The mean nearest-neighbour distance of crystals that contain titanium and the search for a target value

For 10 crystals that contain titanium, a mean nearest-neighbour distance of 2.66 Å is sought, within 0.02 Å. One candidate at a time is calculated, using r2SCAN in GPAW 26.7.0. Known values of mean atomic mass are given for all candidates in the following table.

| candidate | mean atomic mass (u) |
|---|---|
| Ba2ZrTiO6 (P4/mmm) | 51 |
| HfTiCN (P4/mmm) | 63 |
| ZrHfTiN3 (P3m1) | 60 |
| KBaTiNbO6 (F-43m) | 41 |
| Zr3Hf2Ti3Si8 (Pmm2) | 62 |
| Ba3ZrTi2O9 (P4mm) | 50 |
| YTiAl2O6 (R3) | 29 |
| TiCo2Ir (P4/mmm) | 89 |
| Ti3Ta2Ru5 (P2/m) | 101 |
| TiCu2 (Cmcm) | 58 |

It has been found for crystals that contain titanium that, where the mean atomic mass is higher, the mean nearest-neighbour distance is mostly larger as well. This guides the search.

1. A first calculation is made for TiCo2Ir. It gives 2.59 Å.
2. The value is too low. The next candidate, Ti3Ta2Ru5, has a higher mean atomic mass (101 u). For it, 2.68 Å is obtained.

The crystal sought has therefore been found.